Which of 10 crystals that contain fluorine has a band gap of 3.65 eV, within 0.30 eV? The band gap is calculated with PBE+D3(BJ) in Quantum ESPRESSO, one candidate at a time. All calculations start from structures that had been relaxed with PBEsol.

Each candidate comes with its mean atomic mass, which is already known:

| candidate | mean atomic mass (u) |
|---|---|
| HgPbF3 (R3c) | 93.0 |
| LaH2F (P6/mmm) | 40.0 |
| ZnHgF3 (R-3c) | 64.6 |
| Li3Cl2F (I4/mmm) | 18.5 |
| CaF2 (fluorite) | 26.0 |
| CsCdF3 (cubic perovskite) | 60.5 |
| Ca2Mg2OF6 (Pmmn) | 23.5 |
| CsSrF3 (cubic perovskite) | 55.5 |
| CsHgF3 (cubic perovskite) | 78.1 |
| Na3Cl2F (I4/mmm) | 26.5 |

Earlier results hold a useful trend for crystals that contain fluorine. Their band gaps mostly fall as their mean atomic masses rise, so a higher mean atomic mass points to a smaller band gap, and this guides the choice.

Starting with CsSrF3, the band gap comes out as 6.50 eV.

This is too high, so the next candidate has a higher mean atomic mass: CsHgF3, at 78.1 u. It gives 0.70 eV.

Linear estimate for the mean atomic mass: about 66.6 u. The nearest remaining candidate, ZnHgF3 at 64.6 u, gives 0.00 eV.

The rule of thumb fails for ZnHgF3, whose result moved away from the target. The mean atomic mass is therefore not the only thing that counts. Being too low, the result calls for a lower mean atomic mass. CsCdF3, with 60.5 u, gives 3.46 eV.

That meets the tolerance. The search ends here after four runs.